Target: a maximum zone-centre phonon frequency without LO shift of 610.20 cm⁻¹, within 20.00 cm⁻¹, among 10 crystals of space group Amm2. Calculations are PBE in GPAW 26.7.0, one candidate per run.

The mean nearest-neighbour distance for every candidate is known from previous runs. Here they are:

| candidate | mean nearest-neighbour distance (Å) |
|---|---|
| SnPbO3 | 2.121 |
| Ca2TiSnO6 | 2.007 |
| SiGe | 2.405 |
| ZrTiGe2O6 | 1.938 |
| ZrSiGe2 | 2.543 |
| Al4BiP3 | 2.435 |
| Ge5C3 | 1.991 |
| TiTaGe2 | 2.730 |
| Si3Ge4Sn | 2.457 |
| Al4SbAs3 | 2.510 |

Previous results for crystals of space group Amm2 link a larger mean nearest-neighbour distance with a lower maximum zone-centre phonon frequency without LO shift in most cases, and I choose the next candidate with that in mind.

I started with Ca2TiSnO6 and got 789.71 cm⁻¹. The result is above the target, so I picked Al4BiP3, with a larger mean nearest-neighbour distance of 2.435 Å. Result: 417.07 cm⁻¹. A straight line through the last two results puts the target at a mean nearest-neighbour distance of about 2.213 Å. Among those left, SnPbO3 comes nearest (2.121 Å), and it gives 607.11 cm⁻¹. That matches 610.20 cm⁻¹ within tolerance, so I have my crystal.